At which shear strain between [1-100] and [11-20] does the mean nearest-neighbour distance of WMoSe4 (P-6m2) reach 2.5278 Å, within 0.0008 Å? Calculations with PBE+D3(BJ) in GPAW are used to answer this. Calculations are available at 0, +1.2, +2.4 and +3.6 % and at no other settings.

At 0 %, the starting point, the result is 2.5297 Å. The first run was placed at one end of the range of settings, and its result came out too high. Only settings on one side are left to try, so the search moves to +2.4 %, which gives 2.5213 Å.

Bracketed by the runs at 0 % and +2.4 %, the target is to be sought between these settings. A run at +1.2 % gives 2.5255 Å. The neighbouring settings 0 % and +1.2 % bracket the target of 2.5278 Å, yet neither result lies within the tolerance. The closer of the two is 0 %, with 2.5297 Å. A straight line between the two results reaches the target at about +0.5 %.